For ZrTi2N3 (I4/mmm), the task is to find the strain along [110] under uniaxial stress at which the volume per atom equals 10.899 Å³ to within 0.007 Å³. The runs below are BLYP calculations done in SIESTA. Calculations are available at -2.25, -1.5, -0.75 and 0 % and at no other settings.

The first run, at 0 %, gives 11.041 Å³. We know that stretching a crystal usually gives it more volume. With the current value too high, this points to -0.75 % as the next setting, which gives 10.991 Å³. The last two runs define a straight line, which crosses the target at about -2.13 %. At -2.25 %, the nearest available setting, the result is 10.898 Å³. This meets the tolerance, and the search finishes.